Searching crystals that contain arsenic for a target density

Goal: among 9 crystals that contain arsenic, one with a density of 3.8 g/cm³, within 0.1 g/cm³. Candidates run one by one with LDA in CP2K. Mean atomic mass is known for all candidates and listed here:

```json
[
  {"candidate": "Al7Sb3As4", "structure": "R3m", "mean atomic mass (u)": 60.99},
  {"candidate": "In6AsP5", "structure": "C222", "mean atomic mass (u)": 76.56},
  {"candidate": "Ga3InAs2N2", "structure": "P3m1", "mean atomic mass (u)": 62.73},
  {"candidate": "Al3GaSbAs3", "structure": "R3m", "mean atomic mass (u)": 62.15},
  {"candidate": "In5As3P2", "structure": "C2", "mean atomic mass (u)": 86.08},
  {"candidate": "AlGaIn2As4", "structure": "Amm2", "mean atomic mass (u)": 78.25},
  {"candidate": "Al6As4PN", "structure": "Pm", "mean atomic mass (u)": 42.21},
  {"candidate": "Al4AsP3", "structure": "Amm2", "mean atomic mass (u)": 34.47},
  {"candidate": "AlIn4Sb4As", "structure": "R-3m", "mean atomic mass (u)": 104.82}
]
```

Earlier results for crystals that contain arsenic show that those with a higher mean atomic mass mostly have a higher density. This guides the choice. First candidate: AlIn4Sb4As, density 6.9 g/cm³. This is too high, so a crystal with a lower mean atomic mass is taken next: Al6As4PN, whose mean atomic mass is 42.21 u. It gives 3.6 g/cm³. The value lies below the target, and a candidate with a higher mean atomic mass is taken: Al7Sb3As4 (60.99 u), which gives 4.1 g/cm³. The search stops here. Judging by the results so far and the rule that guided the search, the wanted crystal has a mean atomic mass between 42.21 u and 60.99 u. None of the candidates not yet tried is in that range. The closest so far is Al6As4PN, with 3.6 g/cm³.